Selecting a crystal with a set band gap from crystals of space group Pm

Which of 9 crystals of space group Pm has a band gap of 1.61 eV, within 0.08 eV? Candidates are calculated one at a time with MS2 in VASP.

From earlier calculations, the candidates have the following values of formation energy:

| candidate | formation energy (eV/atom) |
|---|---|
| MgCdHg2SeS3 | -0.577 |
| K2Y2S3O | -2.220 |
| Si3Ge5 | 0.026 |
| Rb2Y2S3O | -2.187 |
| Si3Sn3N8 | -0.364 |
| Al3GaSb2As2 | -0.353 |
| Si4GeSn2C5 | 0.203 |
| Bi4Se4I3Br | -0.496 |
| Cs2Y2S3O | -2.165 |

For crystals of space group Pm, the band gap is mostly smaller where the formation energy is higher, according to earlier results. The next candidate is chosen on this basis. Run 1: Bi4Se4I3Br, giving 1.72 eV. Too high. A candidate with a higher formation energy is next, Si3Sn3N8 (-0.364 eV/atom), which gives 1.60 eV. With this crystal the target 1.61 eV is met, and the search ends after two runs.